### Adjustment of the biaxial strain in the (001) plane for a chosen strain normal to the plane of Si5GeC4 (I-4)

This section determines the biaxial strain in the (001) plane at which Si5GeC4 (I-4) has a strain normal to the plane of -0.28 %, to within 0.07 %, using PBE calculations in Quantum ESPRESSO. I could run the calculations only at the following settings: -1, -0.5, +0.5 and +1 %.

The starting point was -1 %, where the value came out as 0.65 %. It is known that a crystal that is stretched in a plane usually gets thinner across it. Because the current value was too high, this pointed to -0.5 % as the next setting, and the run there gave 0.33 %. From a straight line through the previous two runs, I estimated about +0.45 %. The nearest setting available was +0.5 %, where the value came out as -0.33 %. This is within the tolerance, so the search ended there after three runs.